Calculations with PET-MAD-S 1.6 in UPET were run one candidate at a time to find which of 15 crystals of space group P3m1 gives a maximum zone-centre phonon frequency without LO shift of 258 cm⁻¹ within 20 cm⁻¹. Known values of the mean atomic mass for the candidates are tabulated below.

```json
[
  {"candidate": "Si5Sn6C", "mean atomic mass (u)": 72.06},
  {"candidate": "Al3In3Sb4N2", "mean atomic mass (u)": 78.37},
  {"candidate": "SiSnPb", "mean atomic mass (u)": 118.00},
  {"candidate": "AlWCN", "mean atomic mass (u)": 59.21},
  {"candidate": "VWCN", "mean atomic mass (u)": 65.20},
  {"candidate": "TiAl2W", "mean atomic mass (u)": 71.42},
  {"candidate": "Ga2In4Sb3As3", "mean atomic mass (u)": 99.06},
  {"candidate": "LaScAlN3", "mean atomic mass (u)": 42.14},
  {"candidate": "In5BN6", "mean atomic mass (u)": 55.75},
  {"candidate": "TaNbN", "mean atomic mass (u)": 95.95},
  {"candidate": "Si5Ge6Sn", "mean atomic mass (u)": 57.91},
  {"candidate": "YScAlN3", "mean atomic mass (u)": 33.81},
  {"candidate": "B8Sb3As2P3", "mean atomic mass (u)": 43.41},
  {"candidate": "Al2In4Sb5P", "mean atomic mass (u)": 96.08},
  {"candidate": "Al3CuAg", "mean atomic mass (u)": 50.47}
]
```

Among crystals of space group P3m1, earlier data showed mean atomic mass and maximum zone-centre phonon frequency without LO shift mostly moving in opposite directions: a higher mean atomic mass usually meant a lower maximum zone-centre phonon frequency without LO shift. Candidates were picked accordingly. The search started with VWCN, which gave 674 cm⁻¹. Since the value exceeded the target, Ga2In4Sb3As3 was chosen for its higher mean atomic mass of 99.06 u. The result was 251 cm⁻¹. The requirement was met, and no further crystals were examined.